We have 10 crystals of the ReO3 type and want one with a density of 4.865 g/cm³, give or take 0.100 g/cm³. The density is obtained from PBE calculations in VASP 6.6.1, for one candidate after another. We already have the mean atomic mass for all candidates. These values are listed here.

```
candidate  mean atomic mass (u)
LiSb3                     93.06
TaC3                      54.25
CdO3                      40.10
Te3O                      99.70
Mo3Si                     78.98
Er3H                     125.70
AsSe3                     77.96
Ni3O                      48.02
AlC3                      15.75
TaI3                     140.41
```

For crystals of the ReO3 type, previous results suggest that the density is mostly higher where the mean atomic mass is higher. The choice is guided by this. Our first choice is Er3H. Its density is 6.907 g/cm³. The value exceeds the target, so we turn to a crystal with a lower mean atomic mass. For AsSe3, at 77.96 u, the result is 3.913 g/cm³. The linear estimate from the last two results places the target near a mean atomic mass of 93.14 u. The closest remaining candidate is LiSb3, at 93.06 u, which yields 4.918 g/cm³. So this crystal is the answer, matching 4.865 g/cm³ closely enough.